Among 11 films with (10-10) faces, I look for one with a surface energy of 1.7 J/m², allowing 0.1 J/m² either way. Each candidate is calculated separately with PET-MAD-S 1.6 in UPET 0.3.1. The table shows the mean nearest-neighbour distance of the candidates, taken from earlier calculations.

```
candidate        crystal structure    film  mean nearest-neighbour distance (Å)
Al6Cu2Ru(10-10)              P-3m1   7.1 Å                               2.4292
Ti3CN2(10-10)                P-3m1  10.4 Å                               2.0165
NbN(10-10)               NiAs type   5.2 Å                               2.1176
ZrNbC2(10-10)                 R-3m   5.6 Å                               2.0730
KAlMo2O8(10-10)              P-3m1   4.9 Å                               1.8001
HfGaNi(10-10)                P-62m  17.6 Å                               2.5337
Al(10-10)                      hcp   7.4 Å                               2.8149
ZrHf(10-10)                   R-3m   4.6 Å                               2.9585
InAs(10-10)               wurtzite  18.7 Å                               2.6223
WSiC2(10-10)                P6_3mc   8.1 Å                               1.8760
Nb2N3(10-10)                 P-3m1   5.2 Å                               1.7768
```

Within films with (10-10) faces, the earlier data show that a larger mean nearest-neighbour distance usually means a lower surface energy. This guides which crystal I look at next.

The first candidate is Ti3CN2(10-10). Its surface energy comes out as 3.4 J/m². Since the value is too high, I choose a crystal with a larger mean nearest-neighbour distance, namely Al(10-10) at 2.8149 Å. Its result is 1.0 J/m². If I draw a straight line through the last two results, the target falls at a mean nearest-neighbour distance of about 2.5820 Å. The closest remaining candidate is InAs(10-10), at 2.6223 Å, and it yields 0.5 J/m². Contrary to the rule of thumb, InAs(10-10) takes the value further from the target. Evidently the mean nearest-neighbour distance does not decide everything, and I continue. To bring the value up, I go to a crystal with a smaller mean nearest-neighbour distance: ZrNbC2(10-10) (2.0730 Å). It gives 3.5 J/m². A straight line through the last two results puts the target at a mean nearest-neighbour distance of about 2.4026 Å. Of the crystals left, Al6Cu2Ru(10-10) comes nearest, with 2.4292 Å, and it gives 1.6 J/m². This is the crystal I was looking for, so the search ends here.